The task is to identify which of 10 crystals of space group P4/mmm has a Young's modulus of 162.12 GPa within 6.00 GPa. Candidates are calculated one after another with r2SCAN, using GPAW.

The following table lists the mean nearest-neighbour distance of the candidates as determined in earlier calculations.

```
candidate   mean nearest-neighbour distance (Å)
NbRu                                     2.7460
NaPb                                     3.3303
HfTaSi2                                  2.6136
VIr                                      2.6643
HfTaGe2                                  2.6537
SrCa2AsBr3                               3.0077
K2IBr                                    3.4366
Li2BrCl                                  2.6542
ZrAl                                     2.9913
TaNbSi2                                  2.5676
```

Candidates were chosen with reference to earlier results for crystals of space group P4/mmm, which show that a larger mean nearest-neighbour distance mostly goes with a lower Young's modulus.

1. The search is started with NaPb, which gives 39.21 GPa.
2. This result is too low, so a crystal with a smaller mean nearest-neighbour distance is taken next: ZrAl, with a mean nearest-neighbour distance of 2.9913 Å. It gives 153.74 GPa.
3. As the value falls short of the target, a candidate with a smaller mean nearest-neighbour distance is chosen, namely NbRu (2.7460 Å), which yields 163.80 GPa.

As this value lies within the tolerance of the target, the search among the crystals was concluded with this candidate.